# CsZnBP2O8 (P-1): finding the share of P replaced by As that gives a target formation energy

The aim is to find the share of P replaced by As at which the formation energy of CsZnBP2O8 (P-1) reaches −2.261 eV/atom, within 0.030 eV/atom. Calculations with LDA in VASP are used to answer this. Runs can be performed at 0, 25, 50, 75 and 100 %, and at no settings in between.

A first calculation at 25 % returns −2.416 eV/atom.

To learn which way the value moves, a second run is made at 50 %, since the result so far is too low. This run gives −2.257 eV/atom. This is within the tolerance of the target, so the search ends here.